# Screening crystals of four elements for a target mean nearest-neighbour distance

Which of 11 crystals of four elements has a mean nearest-neighbour distance of 2.59 Å, within 0.03 Å? The mean nearest-neighbour distance is calculated with r2SCAN in GPAW 26.7.0, one candidate at a time.

For all candidates, the mean atomic mass is known in advance:

| candidate | mean atomic mass (u) |
|---|---|
| TiNbAlC (P-6m2) | 44.94 |
| TiNbCN (P4/mmm) | 41.70 |
| Ba3Al3SiGe2 (R32) | 74.03 |
| ZrTiTaAl5 (P4/mmm) | 56.87 |
| TiNb2CoCu6 (P4mm) | 67.39 |
| ZnCu2SiTe4 (I-42m) | 91.37 |
| NbSnPb2O6 (P4mm) | 72.20 |
| HfTa4NbSi12 (I222) | 74.01 |
| NaGa2AgSe4 (I-4) | 73.27 |
| ZrCoRuSi2 (I-4m2) | 61.48 |
| YTaGa3Ag3 (P-4m2) | 100.33 |

Guide for the choice: in earlier results for crystals of four elements, the mean nearest-neighbour distance was mostly larger where the mean atomic mass was higher.

TiNbAlC comes first and gives 2.33 Å. The value falls short of the target, so the next candidate has a higher mean atomic mass. ZrCoRuSi2, at 61.48 u, gives 2.43 Å. A straight line through the last two results gives a target mean atomic mass of about 87.94 u. ZnCu2SiTe4, at 91.37 u, is the closest one left and yields 2.57 Å. ZnCu2SiTe4 reaches 2.57 Å, close enough to 2.59 Å, and the search ends after three runs.